Search among selenium vacancies for a given defect formation energy

Which of 9 selenium vacancies has a defect formation energy of 2.10 eV, within 0.08 eV? Candidates are calculated one at a time with rVV10 in the unnamed plane-wave code. Each candidate's maximum shift of a host atom, as obtained in earlier calculations, is given here.

```
candidate    crystal structure                                              defect  max. shift of a host atom (Å)
HfWSe2S2                  P3m1          Se vacancy (next to 3 W), cell of 23 atoms                           0.17
NbWTe2Se2                P-6m2                        Se vacancy, cell of 23 atoms                           0.06
Hf2TeSeS2                 P3m1                        Se vacancy, cell of 23 atoms                           0.04
Sn2TeSeS2                   P1          Se vacancy (site 1 of 2), cell of 23 atoms                           0.56
MnSb2Se4                  C2/m          Se vacancy (site 4 of 4), cell of 27 atoms                           0.35
Ga4TeSe3                  P3m1          Se vacancy (site 3 of 3), cell of 31 atoms                           0.58
NbW3Se8                   Pmm2          Se vacancy (site 1 of 4), cell of 23 atoms                           0.26
GeSb2Te2Se2                  –  Se vacancy (next to 3 Sb), sheet, cell of 27 atoms                           0.19
Ge4TeSeS2                   Pm                        Se vacancy, cell of 31 atoms                           0.74
```

Earlier results for selenium vacancies indicate that those with a larger maximum shift of a host atom mostly have a lower defect formation energy, and the search uses this.

The Se vacancy in GeSb2Te2Se2 comes first and gives 1.62 eV. Next, with a smaller maximum shift of a host atom: the Se vacancy in Hf2TeSeS2 (0.04 Å), giving 3.78 eV. From a straight line through the last two runs, the target lies near a maximum shift of a host atom of 0.16 Å. The Se vacancy in HfWSe2S2 (0.17 Å) is nearest among the rest and gives 3.47 eV. After three runs, the search stops with no crystal found. The results and the guiding rule place the required maximum shift of a host atom between 0.17 Å and 0.19 Å. None of the remaining candidates lies there, and the nearest value obtained is 1.62 eV, for the Se vacancy in GeSb2Te2Se2.